**Search over share of C replaced by Si for a chosen bulk modulus of C (diamond)**

Target: a bulk modulus of 413.78 GPa for C (diamond), within 20.00 GPa. Calculations with PBEsol in GPAW search over share of C replaced by Si. The search is limited to runs at 0, 12.5, 50, 87.5 and 100 %.

Run one: 50 %, with 222.58 GPa. The value falls short of the target, and the right direction is not yet clear. At 87.5 %, the result is 110.16 GPa. The last step went the wrong way, so 0 %, on the other side, is next. It gives 452.23 GPa. A linear estimate from the last two runs puts the target near 10 %. The closest setting, 12.5 %, yields 350.47 GPa. Between the neighbouring settings 0 % and 12.5 % the result passes 413.78 GPa, yet neither result is within tolerance. Closest: 0 %, with 452.23 GPa. Interpolating linearly gives about 5 %.